# MoSe2 (P6_3/mmc): finding the biaxial strain in the (0001) plane that gives a target in-plane stress

This study searches for the biaxial strain in the (0001) plane that brings the in-plane stress of MoSe2 (P6_3/mmc) to 2.8 GPa, to within 0.6 GPa, using LDA calculations in GPAW. Runs can be performed at -2.4, -1.2, +1.2 and +2.4 %, and at no settings in between.

Starting from -1.2 %, the first result is -2.9 GPa. At this point the result is too low. It is known that more stretching needs more tensile stress. This points the search toward +2.4 %, where the value is 5.2 GPa.

A linear estimate from the last two results places the target near +1.3 %, so the next run is at +1.2 %, the closest available setting. It yields 2.7 GPa. This meets the target of 2.8 GPa within the tolerance, so the search stops after three runs.